Finding the thickness of a film with (001) faces that gives ScN (rock salt) the wanted electron affinity

Problem: at which thickness of a film with (001) faces does the electron affinity of ScN (rock salt) reach 3.25 eV, to within 0.02 eV? We answer this with HSE03 calculations in the unnamed code. The crystal structures had been relaxed with PBE before these calculations. Keep in mind that calculations are available only at 6.8, 11.3, 15.8 and 20.3 Å, so the answer has to be one of these settings.

Starting at 11.3 Å, we find 3.14 eV.
This is too low, and one run does not tell us which way to go. A second run at 6.8 Å gives 2.93 eV.
The direction was wrong. On the other side, at 20.3 Å, we find 3.31 eV.
We now know the target lies between 11.3 Å and 20.3 Å. Trying 15.8 Å in that interval, we find 3.25 eV.
That is within the tolerance, which ends the search after four runs.